At which share of Hg replaced by Zn does the lattice parameter a of HgCdSe2 (Pmn2_1) reach 4.2581 Å, within 0.0100 Å? PBE calculations in the unnamed plane-wave code answer this. Calculations are limited to the settings 0, 25, 50, 75 and 100 %.

At 0 %, the first result is 4.4055 Å.

The first run used an end setting of the range and its result was too high, so only settings on one side remain. The next is 50 %, which gives 4.3134 Å.

The linear estimate from the last two runs is about 80 %, so the next run is at 75 %, the closest available setting: 4.2551 Å.

The result is close enough to 4.2581 Å, and the search ends here.